**Search for a target shear modulus among crystals of space group P3m1**

The aim is to identify, among 12 crystals of space group P3m1, a crystal whose shear modulus is 38.5 GPa to within 3.0 GPa. Candidates are calculated one after another with PET-OMAD-S using UPET. Values of volume per atom from earlier calculations are available for all candidates and are shown here.

| candidate | volume per atom (Å³) |
|---|---|
| GaIn4As3N8 | 14.45 |
| MgCdSeS | 25.35 |
| In2SbAs | 31.38 |
| B2PN | 8.68 |
| Ge2SnSe2S | 22.54 |
| Nb2Si4Ge3C3 | 16.38 |
| InAu2Sb3 | 30.22 |
| BeCd2Te2Se | 28.18 |
| MgZnBeTe3 | 27.64 |
| Mg3Te2Se | 30.81 |
| GaAuPdSb | 19.48 |
| ScAl2N3 | 11.69 |

Among crystals of space group P3m1, a larger volume per atom has mostly gone with a lower shear modulus in earlier results, and the search uses this as a guide.

Calculated first, MgZnBeTe3 has a shear modulus of 19.9 GPa. This result is too low. A crystal with a smaller volume per atom is therefore next. This is MgCdSeS, with a volume per atom of 25.35 Å³. It gives 14.2 GPa. Against the guiding tendency, the value for MgCdSeS is further from the target. The search continues, taking this into account, since the volume per atom is not decisive on its own. Since the result is below target, GaAuPdSb is chosen for its smaller volume per atom of 19.48 Å³. It gives 23.5 GPa. The straight line through the two most recent results reaches the target at a volume per atom of about 10.01 Å³. B2PN, whose volume per atom of 8.68 Å³ is nearest, yields 161.4 GPa. A straight line through the last two results puts the target at a volume per atom of about 18.31 Å³. Of the remaining candidates, Nb2Si4Ge3C3 comes nearest (16.38 Å³) and gives 37.8 GPa. This crystal is the one that was sought, and the search ends here.